We look for the share of Si replaced by Sn that brings the mean nearest-neighbour distance of SiSeS (single layer) to 2.39 Å (tolerance 0.01 Å), calculating with LDA in CP2K. Settings available for runs: 0, 25, 50, 75 and 100 %. Intermediate values are not covered.

A first run at 0 % yields 2.35 Å. 25 % is tried next and gives 2.39 Å. It was the only direction left, because the first run used an extreme setting and its value was too low. With this result inside the tolerance, the search is complete.